## Finding the biaxial strain in the (001) plane that gives Na2ZnSiO4 (Pc) a target minimum direct gap

Here the goal is a minimum direct gap of 4.220 eV for Na2ZnSiO4 (Pc), to within 0.020 eV, by adjusting the biaxial strain in the (001) plane. I did the calculations with r2SCAN in VASP 6.6.1. For this I'm restricted to runs at -2.4, -1.2, 0, +1.2 and +2.4 %.

I started at 0 % and got 4.085 eV.

That falls short of the target. With only one run the direction is unknown, so I checked -2.4 %, which gives 4.214 eV. This is close enough to 4.220 eV, so no further runs were needed.